For AlIn2AsP2 (Cm), the strain along [010] under uniaxial stress is sought that gives a transverse strain of 0.28 % to within 0.06 %. Each setting is evaluated with PBEsol in VASP 6.6.1. Calculations are available only at -2, -1, +1 and +2 %, so the question can be answered only for these settings.

The first run, at -2 %, gives 0.55 %. As the result is too high and a crystal that is stretched in one direction usually shrinks across it, the search moves to -1 %. That run gives 0.28 %. That value is acceptable, and the search is complete.